The task is to find the pressure at which CaMg2HgO4 (R3m) has a density of 6.866 g/cm³. A result within 0.040 g/cm³ counts. We use PBE+D3(BJ) in the unnamed plane-wave code. Keep in mind that we cannot pick any setting we like. Runs exist for 0, 5, 10, 15 and 20 GPa and nothing else.

Our starting point is 0 GPa. There the value is 6.270 g/cm³. So far the value is too low. Since pressure raises the density, the search moves to 5 GPa. That run gives 6.494 g/cm³. Draw a straight line through the last two runs. It reaches the target at about 13.3 GPa. The nearest available setting is 15 GPa. It gives 6.881 g/cm³. That is within the tolerance, so the search ends.